Search among 11 crystals that contain yttrium for a formation energy of -0.9642 eV/atom, tolerance 0.0900 eV/atom. Method: RPA@r2SCAN in VASP 6.6.1, one candidate per run. Structures were not relaxed in these runs. They had been relaxed earlier with r2SCAN.

For every candidate, the mean atomic mass is known in advance. It is given below.

```
candidate	structure	mean atomic mass (u)
YGaO3	R3c	41.33
YAlCO	P6_3mc	35.97
YBi	CsCl type	148.94
YGaN2	R-3m	46.66
YP	CsCl type	59.94
YCuO3	cubic perovskite	40.09
YGaCO	P6_3mc	46.66
NaYO2	R-3m	35.97
YScCO	P6_3mc	40.47
Y2O3	R-3c	45.16
YSb	CsCl type	105.33
```

The choice follows a trend seen in earlier results. For crystals that contain yttrium, those with a higher mean atomic mass mostly have a higher formation energy.

Run 1 is NaYO2. The formation energy comes out at -3.0996 eV/atom.

Below target. Next candidate: YSb, whose mean atomic mass is higher at 105.33 u. Result: -0.9377 eV/atom.

The target was -0.9642 eV/atom. This crystal meets it, so the search stops.